At which biaxial strain in the (111) plane does ZnSe (zinc blende) reach a volume per atom of 22.755 Å³, within 0.040 Å³? We answer that by running Stillinger-Weber calculations in LAMMPS 22 Jul 2025. The runs are limited to -1, 0, +1 and +2 %, with nothing in between.

At −1 %, the result is 22.505 Å³. We know that stretching a crystal usually gives it more volume. With the current value too low, the sensible next step is +1 %, and that gives 23.041 Å³. A straight line through the last two runs hits the target at about −0.1 %. The nearest setting we can use is 0 %, which gives 22.773 Å³. That does it: at 0 % we get 22.773 Å³, which meets the target of 22.755 Å³ after three runs.